# Adjusting biaxial strain in the (11-20) plane to reach a target minimum direct gap for K3Li3AsP (R3m)

At which biaxial strain in the (11-20) plane does the minimum direct gap of K3Li3AsP (R3m) reach 1.976 eV, within 0.008 eV? I answer this with HSE06@PBE calculations in GPAW 26.7.0. I took the structures from an earlier relaxation with PBEsol. In this workflow I am limited to the settings -1.5, -0.75, 0, +0.75 and +1.5 %.

I start at 0 %, which gives 1.955 eV. This is too low. To learn which way to move, I run a second point at -1.5 %, which gives 2.005 eV. A straight line through the last two runs reaches the target at about -0.63 %. The nearest available setting is -0.75 %, which gives 1.980 eV. This result is close enough to the target of 1.976 eV, and I end the search after three runs.